Finding the pressure that gives TiIr (CsCl type) a chosen reflectance at 589 nm

At which pressure does the reflectance at 589 nm of TiIr (CsCl type) reach 41.3 %, to within 0.1 %? Calculations with r2SCAN+rVV10 in VASP answer this. The choice is restricted to 0, 4, 8 and 12 GPa.

The first run, at 0 GPa, gives 42.4 %. 8 GPa comes next and gives 41.6 %. The opening run, made at the end of the range, came out too high, which left only one direction to search. On a linear estimate the target lies at about 11.0 GPa. The nearest setting that can be used is 12 GPa. It gives 41.3 %. That meets the target of 41.3 % within the tolerance, so no further runs are needed.